This example shows how to search for the share of Al replaced by Ga that brings the lattice parameter b of Al2AsP (Pmn2_1) to 7.8157 Å, within 0.0010 Å. Each run is an LDA calculation in CP2K 2026.2. Only the following settings are available for the runs: 0, 25, 50, 75 and 100 %.

We begin at 100 %, which gives 7.7981 Å. As the first run was made at an end of the range and fell short, there is just one direction left to explore. Trying 50 % gives 7.8154 Å. This lies within the tolerance, so the search is finished after two runs.